**Screening crystals with the rock-salt structure that contain arsenic for a given maximum zone-centre phonon frequency without LO shift**

The search covers 9 crystals with the rock-salt structure that contain arsenic, with the goal of a maximum zone-centre phonon frequency without LO shift of 245.91 cm⁻¹ to within 5.00 cm⁻¹. Candidates are calculated one by one with PBEsol as implemented in Quantum ESPRESSO 7.5.

Values of the volume per atom for the candidates are known from earlier calculations and are collected below.

| candidate | volume per atom (Å³) |
|---|---|
| AlAs | 18.11 |
| LaAs | 28.56 |
| InAs | 22.58 |
| GaAs | 18.69 |
| SnAs | 23.25 |
| TiAs | 16.83 |
| YAs | 23.77 |
| ScAs | 19.82 |
| ZrAs | 19.75 |

The choice is guided by earlier results for crystals with the rock-salt structure that contain arsenic, in which a larger volume per atom was mostly accompanied by a lower maximum zone-centre phonon frequency without LO shift.

For the first candidate, YAs, the calculated maximum zone-centre phonon frequency without LO shift is 190.84 cm⁻¹. The value falls short of the target. The next choice is ScAs, which has a smaller volume per atom of 19.82 Å³, and the calculation gives 248.75 cm⁻¹. Since this result is within the tolerance of the target value, the search among the candidates is complete.